Determination of the share of Hf replaced by Nb yielding a specified mean nearest-neighbour distance for HfC (rock salt)

For HfC (rock salt), the share of Hf replaced by Nb that brings the mean nearest-neighbour distance to 2.2885 Å within 0.0080 Å was sought through calculations with PBEsol in Quantum ESPRESSO 7.5. The settings available for the runs are limited to 0, 33.3, 66.7 and 100 %.

At 100 %, the first calculation yielded 2.2231 Å.

Since the first run, at the outermost setting, gave too low a value, only one direction was left open. Accordingly, 33.3 % was examined next, and 2.2634 Å was obtained.

The change was in the correct direction but insufficient. A run at 0 %, further along, gave 2.3046 Å.

No setting was found to meet the target. Results for 0 % and 33.3 %, which are adjacent among the available settings, enclose 2.2885 Å, yet both lie outside the tolerance. Linear interpolation places the target near 13 %. The closest result, 2.3046 Å, was obtained for 0 %.